For CoNi2WO6 (R3), the pressure is sought that yields a mean nearest-neighbour distance of 1.944 Å, with a tolerance of 0.001 Å. Answers are obtained from PBE calculations carried out with VASP 6.6.1. The set of settings at which runs were possible comprises 0, 2, 4, 6 and 8 GPa and no others.

The first run, at 4 GPa, gives 1.954 Å. The value obtained so far is too high. Since pressure usually brings the atoms closer together, the next run used 8 GPa, which gave 1.943 Å.

With this result inside the tolerance, the search is complete after two runs in total. Between the runs, a value of exactly 1.944 Å is expected near 7.64 GPa.